### Tuning the mean nearest-neighbour distance of LiCuCl2 (R-3m) by means of the pressure

This workflow searches for the pressure that brings the mean nearest-neighbour distance of LiCuCl2 (R-3m) to 2.5268 Å (tolerance 0.0080 Å). Each run is an r2SCAN calculation in GPAW. Calculations can be carried out only at 0, 3, 6, 9 and 12 GPa, so any answer is restricted to these settings.

Starting at 9 GPa gives a value of 2.4384 Å. At this point the result is too low. It is known that pressure usually brings the atoms closer together, so the search moves to 6 GPa, obtaining 2.4716 Å. The last two runs, joined by a straight line, point to about 1.0 GPa. Running at the nearest available setting, 0 GPa, gives 2.5527 Å. A straight line through the last two runs reaches the target at about 1.9 GPa. The nearest available setting is 3 GPa, which gives 2.5109 Å. Neither 0 GPa nor 3 GPa gives a result within the tolerance, although the target of 2.5268 Å lies between their values and no setting exists between them. The best available is 3 GPa with 2.5109 Å. By straight-line interpolation, the target would be reached at about 1.9 GPa.